**Adjusting the share of Ge replaced by Si to reach a set formation energy in MgGeN2 (Pna2_1)**

To establish the share of Ge replaced by Si that gives MgGeN2 (Pna2_1) a formation energy of -0.8754 eV/atom (tolerance 0.0300 eV/atom), a series of PBEsol calculations was performed with VASP. Runs are available at 0, 25, 50, 75 and 100 % and at no other settings.

At 75 %, the initial run gave a value of -1.1671 eV/atom. With the value too low and only one run available, the direction was uncertain, so a second calculation was carried out at 100 %. It gave -1.3203 eV/atom.

A linear estimate based on the last two runs places the target near 27 %. We therefore calculated at 25 %, the closest available setting, and obtained -0.8678 eV/atom. With this value inside the tolerance, the search was concluded.